The task is to find the strain along [0001] under uniaxial stress at which AlFeBi2O6 (R3) has a density of 7.89 g/cm³, to within 0.02 g/cm³. Each run uses MACE-MPA-0 in MACE 0.3.16. Runs can only be done at -3, -1.5, 0, +1.5 and +3 %. Nothing in between is available.

Starting at 0 %, the calculation returns 8.02 g/cm³. We know that stretching a crystal usually lowers its density. With the value so far too high, the next setting to try is +1.5 %. It gives 7.93 g/cm³. The last step went the right way but not far enough, so the next run is at +3 %. It gives 7.83 g/cm³. The target lies between the results for +1.5 % and +3 %, two neighbouring settings, but neither result is within the tolerance. The closest is +1.5 %, with 7.93 g/cm³. A straight line between the two results reaches 7.89 g/cm³ at about +2.1 %.